This report covers a search among 13 crystals that contain scandium for a volume per atom of 11.353 Å³ within 0.200 Å³. Each candidate is calculated separately with r2SCAN+D3(BJ)-ATM in the unnamed plane-wave code. Values of mean atomic mass, available for all candidates, are given in the following table.

<table>
<tr><th>candidate</th><th>mean atomic mass (u)</th></tr>
<tr><td>ScBN2 (R-3m)</td><td>20.95</td></tr>
<tr><td>ScGaO3 (R3c)</td><td>32.54</td></tr>
<tr><td>Sc3AlN4 (R-3m)</td><td>27.23</td></tr>
<tr><td>CuScO2 (R-3m)</td><td>35.12</td></tr>
<tr><td>Sc6TeO12 (R-3)</td><td>31.02</td></tr>
<tr><td>ScAlGa4N6 (Cm)</td><td>36.24</td></tr>
<tr><td>Sc2N (I4_1/amd)</td><td>34.64</td></tr>
<tr><td>YSc2In2N5 (R3m)</td><td>47.85</td></tr>
<tr><td>Sc3GaO6 (R3)</td><td>30.06</td></tr>
<tr><td>YScTaNbO8 (P2)</td><td>44.64</td></tr>
<tr><td>BaCaScTaO6 (F-43m)</td><td>49.93</td></tr>
<tr><td>ScAlGa2O6 (Cm)</td><td>30.74</td></tr>
<tr><td>ScInN2 (P3m1)</td><td>46.95</td></tr>
</table>

For crystals that contain scandium, earlier results link a higher mean atomic mass to a mostly larger volume per atom. The next candidate is chosen on that basis.

The search begins with ScAlGa2O6, for which the result is 10.711 Å³. Below target. The next candidate, Sc2N, has a higher mean atomic mass of 34.64 u and returns 15.806 Å³. The last two results, joined by a straight line, point to a mean atomic mass of roughly 31.23 u. Next: Sc6TeO12 (31.02 u), result 11.285 Å³. This crystal meets the target, and no further candidates need to be checked.